The lattice parameter a of TcN (Pm-3m) should come to 4.0396 Å, within 0.0010 Å. I search over the pressure, with LAK in VASP. The available settings are 0, 1.5, 3 and 6 GPa, and nothing in between.

I begin with 0 GPa and get 4.0631 Å.
So far the result is too high. I know that pressure usually shortens the lattice parameters. That points to 1.5 GPa, and there I got 4.0570 Å.
Drawing a straight line through the last two results, I expect the target at about 5.8 GPa. At 6 GPa, the nearest setting, the result is 4.0393 Å.
This is close enough to 4.0396 Å. The search ends after three runs.